## Finding the biaxial strain in the (001) plane that gives Ni6Pd2SiGe7 (Pm) a chosen volume per atom

This search uses PBEsol in GPAW to find the biaxial strain in the (001) plane at which Ni6Pd2SiGe7 (Pm) reaches a volume per atom of 13.783 Å³ within 0.010 Å³. Keep in mind that the search is limited to the settings -1, -0.5, 0, +0.5 and +1 %, because runs can only be carried out at these.

The first run, at +0.5 %, gives 13.718 Å³. The result so far is too low. Since stretching a crystal usually gives it more volume, the next setting should lie on the side that corrects this, so we ran +1 %, which gave 13.779 Å³. This meets the target within the tolerance, and the search stops here. All together, two runs were made.